Determination of the pressure that yields a prescribed volume per atom in Co2NiGe6 (P-3m1)

For Co2NiGe6 (P-3m1), the pressure giving a volume per atom of 13.45 Å³ within 0.05 Å³ is searched for, using LDA as implemented in CP2K. The settings considered here are restricted to 0, 3, 6, 9 and 12 GPa.

The search is begun at 6 GPa, where 13.72 Å³ is found. It is known that pressure lowers the volume per atom. With the current value too high, the calculation was therefore repeated at 12 GPa, which yielded 13.27 Å³.

A linear estimate from the last two runs places the target near 9.6 GPa. The closest setting available is 9 GPa, and it yields 13.48 Å³. This meets the target: at 9 GPa, a value of 13.48 Å³ is obtained, after three runs in total.